For Zn3Ga2O6 (R3m), we look for the share of Ga replaced by Al that brings the band gap to 1.25 eV, allowing a deviation of 0.04 eV, and we do so by running WC calculations in GPAW 26.7.0. The geometries entering these calculations come from a prior relaxation with PBE. In answering this, we are restricted to the settings at which a run can be made, namely 0, 25, 50, 75 and 100 %.

Our first run is made at 100 % and returns 1.52 eV. The first run was made at one end of the range of settings, and its value came out too high. Only settings on one side of it are left to try, so we turn next to 50 %, which gives 1.15 eV. The straight line through the two most recent runs crosses the target at about 64 %. Taking the closest available setting, 75 %, we find 1.37 eV. The target of 1.25 eV falls between the results for 50 % and 75 %, two adjacent settings, and neither is close enough to count. We therefore report the closer one, 50 %, with 1.15 eV, and note that a linear estimate puts the target at about 61 %.